We search 12 crystals of three elements for a minimum direct gap of 4.24 eV, within 0.10 eV. Each candidate needs its own calculation. These use LDA in VASP 6.6.1. Structure relaxation was done separately, with r2SCAN. Each candidate comes with a known mean atomic mass. Here are the values.

| candidate | structure | mean atomic mass (u) |
|---|---|---|
| Al4GaN5 | R-3m | 24.77 |
| ZrGeO4 | Pmn2_1 | 37.98 |
| CsReO4 | I4_1/amd | 63.85 |
| HfCdO3 | R-3 | 67.78 |
| Ba2SO | Pmma | 80.68 |
| ScAlN2 | C2/m | 24.99 |
| Si3SnO8 | P2/m | 27.58 |
| GeSnN2 | Ima2 | 54.84 |
| CaGeO3 | R-3 | 32.14 |
| GaIn2P3 | P3m1 | 65.38 |
| GeC3O8 | C2 | 19.72 |
| NbBiO4 | P-1 | 60.98 |

Earlier results for crystals of three elements show a trend. Those with a higher mean atomic mass mostly have a smaller minimum direct gap. We use this to choose the next candidate. We start with Si3SnO8. The result is 3.10 eV. This is too low. So we pick a crystal with a lower mean atomic mass: GeC3O8, with 19.72 u. It gives 4.26 eV. This crystal meets the tolerance. The search ends after two runs.